The following runs, performed with GFN1-xTB in tblite 0.8.0, seek the strain along [0001] under uniaxial stress that brings the mean nearest-neighbour distance of Mo6SnS8 (R-3) to 2.5555 Å, with a tolerance of 0.0010 Å. Calculations are available only at the following settings: -1.6, -0.8, 0, +0.8 and +1.6 %.

The initial setting is 0 %, and the corresponding result is 2.5423 Å. So far the result is too low. It is known that stretching a crystal usually moves its atoms apart. The search therefore moves to +0.8 %, which yields 2.5491 Å.

A linear estimate based on the last two results places the target near +1.55 %. The closest setting that can be used is +1.6 %, and it yields 2.5558 Å. This value meets the target of 2.5555 Å within the tolerance, which concludes the search.